# Which of the crystals that contain aluminium has the wanted effective hole mass

Among 11 crystals that contain aluminium, I look for one with an effective hole mass of 0.31 mₑ, within 0.01 mₑ, calculating one candidate at a time with PBEsol+D3 in GPAW 26.7.0.

The minimum direct gap of each candidate is known from earlier calculations and appears in the table below.

<table>
<tr><th>candidate</th><th>structure</th><th>minimum direct gap (eV)</th></tr>
<tr><td>AlGaAsP</td><td>R3m</td><td>1.246</td></tr>
<tr><td>Al2PBr</td><td>R3m</td><td>0.764</td></tr>
<tr><td>Al3AsP2</td><td>P3m1</td><td>2.388</td></tr>
<tr><td>AlInAs2</td><td>P-4m2</td><td>0.765</td></tr>
<tr><td>AlGa2P3</td><td>Cm</td><td>1.496</td></tr>
<tr><td>Al4Sb3As</td><td>Amm2</td><td>0.500</td></tr>
<tr><td>AlGa2As2P</td><td>Imm2</td><td>1.348</td></tr>
<tr><td>ZnAl2S4</td><td>spinel</td><td>2.373</td></tr>
<tr><td>Ga3AlAs4</td><td>P3m1</td><td>0.664</td></tr>
<tr><td>Al4Se3S</td><td>P3m1</td><td>2.150</td></tr>
<tr><td>Al2GaAs2P</td><td>P3m1</td><td>1.455</td></tr>
</table>

For crystals that contain aluminium, earlier results show the minimum direct gap and the effective hole mass mostly rising together. I use this to pick the next candidate.

1. Al4Se3S goes first, at 0.42 mₑ.
2. That is too high, so I take a crystal with a smaller minimum direct gap next: AlGa2P3, whose minimum direct gap is 1.496 eV. It gives 0.30 mₑ.

This lies within the tolerance, so the search ends with this crystal after two runs.